**Finding a target c-axis product of resistivity and mean free path among crystals of three elements**

Starting from 11 crystals of three elements, candidates were calculated one by one with PBEsol in VASP to find one with a c-axis product of resistivity and mean free path of 23.4 ×10⁻¹⁶ Ω m², within 1.0 ×10⁻¹⁶ Ω m².

The volume per atom of each candidate was known from earlier calculations and is listed below.

| candidate | structure | volume per atom (Å³) |
|---|---|---|
| Sc2GeSe | R-3m | 20.099 |
| La2HC | R-3m | 18.902 |
| TiIr2W | P4/mmm | 14.706 |
| BaNi2As2 | I4/mmm | 19.469 |
| NbRu2Mo | P4mm | 15.191 |
| Ag2AuSn | P-6m2 | 18.780 |
| NaTiSe2 | R-3m | 20.283 |
| TiTaMo2 | P4/mmm | 15.847 |
| Al2CoPt | P4/mmm | 12.835 |
| TiCuW2 | R3m | 15.113 |
| InPt2Ir | P4/mmm | 15.671 |

For crystals of three elements, earlier results indicated that the c-axis product of resistivity and mean free path is mostly larger where the volume per atom is larger. This was used to pick candidates.

TiCuW2 was taken as the first candidate. Its c-axis product of resistivity and mean free path was 15.7 ×10⁻¹⁶ Ω m². Being too low, this pointed to a crystal with a larger volume per atom. The choice was InPt2Ir, with 15.671 Å³, and it gave 9.4 ×10⁻¹⁶ Ω m². The result for InPt2Ir moved away from the target, against the rule of thumb, so the volume per atom was not all that mattered. The search continued. To raise the value, a larger volume per atom was needed. TiTaMo2, with a volume per atom of 15.847 Å³, came next and gave 5.0 ×10⁻¹⁶ Ω m². Contrary to the rule of thumb, TiTaMo2 took the value further from the target. The volume per atom alone did not decide the outcome, and the search went on. Since the value was too low, Ag2AuSn was calculated next, as its volume per atom of 18.780 Å³ was larger. The result was 12.2 ×10⁻¹⁶ Ω m². This was too low, so a crystal with a larger volume per atom came next: BaNi2As2, with a volume per atom of 19.469 Å³. It gave 23.8 ×10⁻¹⁶ Ω m². The search ended here, since this crystal was the one being looked for.